The task was to find the strain along [100] under uniaxial stress at which the band gap of MgZnO2 (Pmc2_1) reached 2.664 eV, within 0.005 eV. This was answered with calculations using PBE+D3(BJ)+U in VASP 6.6.1. All structures used here had first been relaxed with PBEsol. Only the settings -2, -1, 0, +1 and +2 % were accessible to the calculations.

The search began with a run at 0 % and a result of 2.625 eV. This came out too low, but one run alone did not show the direction, so a second run followed at −1 %, giving 2.655 eV. The last step went the right way but not far enough, so the next run was made further on, at −2 %. It gave 2.680 eV. The results for −2 % and −1 % lay on opposite sides of 2.664 eV, and these two settings are next to each other in the list, so no further setting was left to try. Neither result was within the tolerance. The closest was −1 %, giving 2.655 eV, and a straight-line estimate between them came to about −1.4 %.